The aim here is to find the isotropic strain at which InP (zinc blende) has a band gap of 0.80 eV, within 0.02 eV. The calculations use PBE in the unnamed code. We only have calculations at -2.14, -1.36, -1.21 and 0 %, so those are the settings to choose from.

The search begins at 0 %, with a result of 0.44 eV. At the end of the range, the first run gave a value that is too low. That leaves settings on one side only. Next is -1.21 %, which gives 0.64 eV. A linear estimate from the last two runs points to about -2.18 %. We use -2.14 %, the closest setting available, and get 0.80 eV. That is within the tolerance, so the search stops here.